### Finding the biaxial strain in the (0001) plane that gives CoCu (NiAs type) a chosen Fermi velocity

For CoCu (NiAs type), the task is to find the biaxial strain in the (0001) plane at which the Fermi velocity equals 3.171 ×10⁵ m/s to within 0.005 ×10⁵ m/s. The runs below are PBEsol calculations done in GPAW. Calculations are available at 0, +0.5, +1 and +1.5 % and at no other settings.

We start at 0 %. This gives 3.261 ×10⁵ m/s.

The first run used a setting at one end of the range, and its value came out too high. Only settings on one side remain, so the next run uses +1 %. It gives 3.198 ×10⁵ m/s.

If we draw a straight line through the last two results, it meets the target at roughly +1.43 %. We use the closest setting, +1.5 %, and obtain 3.169 ×10⁵ m/s.

That is close enough to 3.171 ×10⁵ m/s, and no further runs are needed.